For CoNi3Si8 (R-3m) I wanted the strain along [100] under uniaxial stress at which the mean nearest-neighbour distance reaches 2.2881 Å, within 0.0002 Å. I searched for it with LDA calculations in VASP. Runs can be done at -2, -1, 0, +1 and +2 % and at no other setting.

At +1 %, the first run gave 2.2875 Å. At this point the result was too low. It is known that stretching a crystal usually moves its atoms apart, and that told me which side to search on. The next setting was +2 %, with a result of 2.2881 Å. Since this lies within the tolerance, no further runs were needed. The search took two runs in total.